Selecting from crystals of space group P3m1 that contain nitrogen by elastic constant C11

The question is which of 15 crystals of space group P3m1 that contain nitrogen reaches an elastic constant C11 of 239.46 GPa, with a tolerance of 20.00 GPa. MACE-MPA-0 calculations in MACE 0.3.16 test one candidate at a time. From earlier calculations, the formation energy of every candidate is already known.

```
candidate   formation energy (eV/atom)
Zr2Nb4C3N3                       -0.93
WMo7N8                           -0.36
AlGaPN                           -0.50
ZrTiMo4N6                        -0.68
Ga6As3P2N                        -0.26
InAlN2                           -0.60
ScAlGaN3                         -1.04
Ta3Nb3V2N8                       -1.01
ZrWN                             -0.67
AlIn2P2N                         -0.17
TaNb4CN4                         -0.88
TiNbN2                           -1.14
ZrTiVN3                          -1.47
NbRuCN                           -0.13
Al3Ga2BN6                        -0.92
```

The choice rests on earlier results for crystals of space group P3m1 that contain nitrogen, in which a higher formation energy mostly comes with a lower elastic constant C11.

1. Zr2Nb4C3N3 comes first. Its elastic constant C11 is 512.83 GPa.
2. Since the value is too high, Ga6As3P2N follows, with its higher formation energy of -0.26 eV/atom. The result is 108.60 GPa.
3. A straight line through the last two results puts the target at a formation energy of about -0.48 eV/atom. Of those left, AlGaPN comes nearest (-0.50 eV/atom), and it gives 144.80 GPa.
4. Since the value is too low, ZrTiMo4N6 follows, with its lower formation energy of -0.68 eV/atom. The result is 510.72 GPa.
5. By a straight line through the last two results, the target lies at a formation energy of roughly -0.55 eV/atom. Next is InAlN2 (-0.60 eV/atom), with a result of 232.49 GPa.

Its result matches the target of 239.46 GPa within the tolerance, and the search stops after five runs.